There are 12 crystals that contain selenium to choose from. The aim is a band gap of 1.510 eV, within 0.090 eV. Candidates are calculated one after the other with HSE03 in VASP. The structures used here were not relaxed with the same method. Their relaxation had been done with PBEsol.

For every candidate, the mean atomic mass is known beforehand. The following table gives it.

```
candidate        structure  mean atomic mass (u)
WSe3                P4/nmm                105.19
Li3SbSe3               R-3                 54.21
Zn7CdTe4Se2S2           Pm                 81.41
ZnSe              wurtzite                 72.18
MgCd3Te2SeS           Pmm2                 90.97
MgCd2HgSe2S2            Pm                 83.97
SiSe2                I-42d                 62.01
TaCu3Te2Se2           Cmm2                 98.09
PtSe           zinc blende                137.03
ZnPbSeS               P3m1                 95.90
HgPbTeSe               R3m                153.59
TeSe2                   C2                 95.18
```

We use a rule from earlier results for crystals that contain selenium. In these crystals, the band gap mostly falls as the mean atomic mass rises. So a higher mean atomic mass points to a smaller band gap.

1. The first candidate is ZnPbSeS. Its band gap comes out at 1.160 eV.
2. Since the result is too low, the next candidate has a lower mean atomic mass. It is MgCd2HgSe2S2, whose mean atomic mass is 83.97 u. The calculation gives 1.509 eV.

This crystal meets the target within the tolerance. No further candidates are needed.